**A search by Young's modulus among crystals that contain oxygen**

Among 12 crystals that contain oxygen, we look for one that reaches a Young's modulus of 144.0 GPa, within 5.0 GPa, calculating each candidate with SevenNet-l3i5 in SevenNet 0.13.0.

Earlier calculations provide the following values of the formation energy for the candidates.

| candidate | structure | formation energy (eV/atom) |
|---|---|---|
| LuGa2InO6 | P-3m1 | -2.247 |
| BaSnO2 | P2_1/c | -1.997 |
| HfZnIn2O6 | R-3 | -2.015 |
| Na2PbO2 | I4/mmm | -0.966 |
| HgPbO3 | R32 | -0.572 |
| Li2Al3AuO6 | C2/m | -2.348 |
| Na4SiGeS5O | Cm | -1.126 |
| Na7LiO8 | C2/m | -1.056 |
| Na2TeO4 | Fddd | -1.359 |
| HfAl2PbO6 | P-3m1 | -2.543 |
| LuTa2InO8 | P2 | -2.821 |
| AlIn2Cu3O6 | P-3m1 | -1.373 |

The choice follows a trend from earlier results for crystals that contain oxygen: those with a higher formation energy mostly have a lower Young's modulus.

For LuTa2InO8, the first candidate, the calculated Young's modulus is 162.8 GPa. The result lies above the target. We therefore turn to Li2Al3AuO6, whose formation energy of -2.348 eV/atom is higher, and obtain 129.0 GPa. A straight line through the last two results puts the target at a formation energy of about -2.558 eV/atom. Among the crystals left, HfAl2PbO6 comes nearest with -2.543 eV/atom, and it gives 142.2 GPa. That matches the target of 144.0 GPa, and the search stops after three runs.